A search among films with (010) faces that contain oxygen for a given band gap

We searched among 11 films with (010) faces that contain oxygen for one with a band gap of 1.0 eV, within 0.1 eV, calculating the band gap with WC in SIESTA for one candidate at a time. Values of the mean nearest-neighbour distance for all candidates are available from earlier calculations and are listed below.

```
candidate,crystal structure,film,mean nearest-neighbour distance (Å)
YScO3(010),P2_1/m,7.5 Å,2.066
SnSiO4(010),–,"10 Å, O at the surface",1.861
PbCO3(010),Pnma,5.2 Å,1.529
LaBO3(010),–,"8 Å, O at the surface",1.578
Si3Sn3Se2O10(010),–,"10 Å, Se at the surface",1.911
La3B3S2O7(010),–,"8 Å, S at the surface",1.645
CaO2(010),C2/c,8.9 Å,1.770
HfWO4(010),Pmmm,17.1 Å,1.998
Si3Sn3S2O10(010),–,"10 Å, S at the surface",1.904
La3B3Se2O7(010),–,"8 Å, Se at the surface",1.661
Cd2Ag3BiO6(010),C2/m,15.2 Å,2.104
```

Earlier results for films with (010) faces that contain oxygen show that those with a larger mean nearest-neighbour distance mostly have a smaller band gap, and this trend guided the choice among the candidates. The first candidate, CaO2(010), gives a band gap of 2.4 eV. The value exceeds the target, and we therefore selected Si3Sn3Se2O10(010), whose mean nearest-neighbour distance of 1.911 Å is larger. Its calculation gives 0.0 eV. A straight line through the last two results puts the target at a mean nearest-neighbour distance of about 1.852 Å. Of the candidates left, SnSiO4(010) comes nearest, with 1.861 Å. It gives 1.0 eV. With agreement within the tolerance, this crystal is the one sought, found after three runs.